Finding the pressure that gives Mg2FeH6 (Fm-3m) a wanted bulk modulus

The task is to find the pressure at which the bulk modulus of Mg2FeH6 (Fm-3m) reaches 156 GPa, within 4 GPa. We answer it with PBEsol calculations in Quantum ESPRESSO 7.5. Calculations are available only at 0, 5, 10 and 20 GPa, so the answer has to be chosen from among these settings.

The search opens with a run at 5 GPa, which gives 102 GPa.

Since the result is too low and a single point gives no direction, a second run at 20 GPa is needed. It yields 154 GPa. That is close enough to the target, and the search is complete after two runs.